This page follows a search among 13 crystals of space group I4/mmm that contain silver for a c-axis product of resistivity and mean free path of 7.06 ×10⁻¹⁶ Ω m², within 0.10 ×10⁻¹⁶ Ω m². Each candidate gets its own PBEsol calculation in the unnamed plane-wave code.

We start from the volume per atom of each candidate, which earlier calculations provide. These values appear in the table below.

```
candidate  volume per atom (Å³)
Ta2AgRu                  16.000
AgW2                     15.896
AgAu3                    16.890
InAg3                    17.728
NiAgRh2                  13.572
Al4Ag                    16.194
Cu2AgAu                  14.114
CuAg3                    15.401
Cu2Ag                    13.165
Cu3Ag                    12.715
Ag3Pt                    16.126
SrAg2Ge2                 20.847
AgPt2                    15.496
```

Earlier results for crystals of space group I4/mmm that contain silver show that those with a larger volume per atom mostly have a larger c-axis product of resistivity and mean free path. We use this to guide the choice.

The first candidate is Cu2Ag, and its c-axis product of resistivity and mean free path comes out as 8.00 ×10⁻¹⁶ Ω m². Too high, so we pick Cu3Ag, with a smaller volume per atom of 12.715 Å³, and get 7.09 ×10⁻¹⁶ Ω m². This crystal meets the target of 7.06 ×10⁻¹⁶ Ω m², so the search ends after two runs.